This section describes a search for the pressure that brings the density of Li2TaNbO6 (P4/m) to 5.711 g/cm³, with a tolerance of 0.030 g/cm³. All runs use PBE in CP2K 2026.2. The available settings are limited to 0, 5, 10 and 20 GPa, and no runs are possible at other values.

A first calculation at 10 GPa yields 5.863 g/cm³. The value obtained so far is too high. Since pressure raises the density, the next run is made with 5 GPa, which gives 5.703 g/cm³. This is within the tolerance around the target of 5.711 g/cm³, and the search is ended after two runs. An exact value of 5.711 g/cm³ is expected at roughly 5.25 GPa, as estimated by interpolation between runs.